We search 11 crystals with the zinc-blende structure for a lattice thermal conductivity at 300 K of 81 W/(m K), allowing 5 W/(m K). The candidates are calculated one after another with r2SCAN, using VASP 6.6.1.

The table below lists the transverse speed of sound of every candidate, taken from earlier calculations.

```
candidate  transverse speed of sound (km/s)
MgSe                                   2.35
HgTe                                   1.34
InAs                                   2.28
ZnS                                    2.88
GaAs                                   2.95
SiGe                                   4.02
MgTe                                   1.92
InSb                                   2.01
BeSe                                   3.65
BAs                                    5.13
CdS                                    1.89
```

The choice is guided by earlier results for crystals with the zinc-blende structure, in which a higher transverse speed of sound mostly comes with a higher lattice thermal conductivity at 300 K.

The search starts with InAs, which gives 27 W/(m K).

The result is below the target. We therefore turn to a crystal with a higher transverse speed of sound, namely ZnS (2.88 km/s), and obtain 35 W/(m K).

To bring the value up, we pick a crystal whose transverse speed of sound is higher: GaAs, at 2.95 km/s. The result is 44 W/(m K).

Since the value is too low, we choose BeSe, whose transverse speed of sound is higher, at 3.65 km/s. Its result is 103 W/(m K).

To summarize the outcome: the wanted crystal should have a transverse speed of sound between 2.95 km/s and 3.65 km/s, judging by the results and by the rule used throughout. None of the untried candidates lies there, so the search stops without a match. For reference, the closest value is 103 W/(m K), found for BeSe.